This section shows how the biaxial strain in the (010) plane needed for a volume per atom of 12.84 Å³ in Ti2Ni2SiGe (P2_1/m) can be found by calculation. We accept a deviation of 0.01 Å³ and use LDA in CP2K. The calculations can be carried out only at the following settings: -1, -0.5, 0, +0.5 and +1 %.

To begin with, we try 0 %, and the result is 12.71 Å³. Our result is too low, and we use what is known to decide the next step. As stretching a crystal usually gives it more volume, the appropriate setting is +1 %. With it we obtain 12.84 Å³. This lies within the tolerance, and we stop the search at this point.